**The band gap of crystals of space group Amm2 and the choice of a candidate**

Calculations with HSE06 in PySCF, made for one candidate at a time, are to find which of 10 crystals of space group Amm2 has a band gap of 3.8 eV, within 0.1 eV. The crystal structures had been relaxed beforehand with PBE. The following table gives the known mean atomic mass of every candidate.

| candidate | mean atomic mass (u) |
|---|---|
| In4AsP3 | 78.39 |
| Al4As3P | 45.46 |
| SrTiO3 | 36.70 |
| Al4SbAs2P | 51.31 |
| Al2Ga2SbAs2P | 62.00 |
| BaTiO3 | 46.64 |
| PbTiO3 | 60.61 |
| Cd4SeS3 | 78.10 |
| CaTiO3 | 27.19 |
| Al4Sb3As | 68.52 |

Since earlier results for crystals of space group Amm2 mostly pair a higher mean atomic mass with a smaller band gap, the candidates are chosen accordingly. The calculation for the first candidate, PbTiO3, yields 3.3 eV. The value falls short of the target, so the search moves to a lower mean atomic mass, taking BaTiO3 (46.64 u). Its result is 3.7 eV. It is thus the crystal that was looked for.